Using rigid-ion Morse as run in LAMMPS 22 Jul 2025, calculations are performed for Sc2Ge2O7 (Fd-3m) at several values of the biaxial strain in the (111) plane until its density lies within 0.01 g/cm³ of 5.04 g/cm³. It should be kept in mind that the runs are restricted to the settings -1.6, -0.8, 0, +0.8 and +1.6 %.

The first calculation, at +0.8 %, gives 5.00 g/cm³.

Stretching a crystal usually lowers its density, as is known from physics. With the current value too low, this fixes the side on which the next setting lies, and -0.8 % was therefore run. Its result was 5.07 g/cm³.

By a linear estimate from the two most recent runs, the target lies at about -0.11 %. The calculation at the nearest available setting, 0 %, gives 5.04 g/cm³.

This result lies close enough to the target, so no further runs are needed.